For CdS (wurtzite), we look for the uniaxial strain along z that gives a shortest interatomic distance of 2.535 Å (within 0.001 Å). Calculations with PBEsol in the unnamed plane-wave code will tell us. Our choice is limited to 0, +1.2, +1.8, +2.4 and +3 %. Any other setting is outside what we can compute.

Run one, at +1.2 %, gives 2.530 Å. So far the value is too low. Since stretching a crystal usually moves its atoms apart, the search moves to +1.8 %. That run gives 2.535 Å. That is within the tolerance, so the search ends.